At which biaxial strain in the (001) plane does the maximum atomic spin moment of CoIr3 (Cmmm) reach 1.383 μB, to within 0.010 μB? Calculations with PW91 in FLEUR can answer that. These values rest on structures that had already been relaxed with a different method, PBEsol. Runs are possible at 0, +0.75, +1.5 and +2.25 %, and at no other settings.

To begin with, a calculation at 0 % yields 1.320 μB. With the first run at a limit of the range and its value too low, the remaining candidates all lie on one side. Trying +0.75 % next gives 1.387 μB. That meets the target within the tolerance, so no further runs are needed.